At what biaxial strain in the (110) plane does AlGa2Sb2N (I-4m2) reach an in-plane stress of -0.8 GPa, within 0.1 GPa? I worked it out with PBE calculations in VASP 6.6.1. For this I'm restricted to runs at -2, -1, +1 and +2 %.

My first run was at -2 %, which gives -1.6 GPa. The current value is too low. I went to +1 % because more stretching needs more tensile stress, and that run returned 0.7 GPa. A linear estimate from the last two runs gives roughly -1.0 %, so the next run was at -1 %, the closest I can do, with -0.8 GPa. That meets the target within the tolerance, after three runs.